The task is to find which of 11 crystals that contain vanadium has a density of 4.835 g/cm³, within 0.100 g/cm³. The density is calculated for one candidate at a time with PBE in SIESTA 5.4.2.

For every candidate, the mean atomic mass is known beforehand and given below.

```
candidate  structure  mean atomic mass (u)
TaVN2           Amm2                  65.0
Sr2ScVO6      P4/mmm                  36.7
TiVSi4          F222                  35.2
V3Si           Pm-3n                  45.2
NbVWSi6         I4mm                  55.1
ZrVSi4          F222                  42.4
TaV2BiO10         Pm                  46.6
VNiSi4          R-3m                  37.0
V2N            P-31m                  38.6
V6CdGe          Pm-3                  61.3
VInO4       I4_1/amd                  38.3
```

Among crystals that contain vanadium, a higher mean atomic mass has mostly gone with a higher density in earlier results, and the search uses this to choose the next candidate. For the first candidate, TaV2BiO10, the calculation gives 5.391 g/cm³. Too high, so we choose a lower mean atomic mass. The next candidate is ZrVSi4 (42.4 u), which gives 4.750 g/cm³. Since this matches 4.835 g/cm³ within the tolerance, the search ends with this crystal.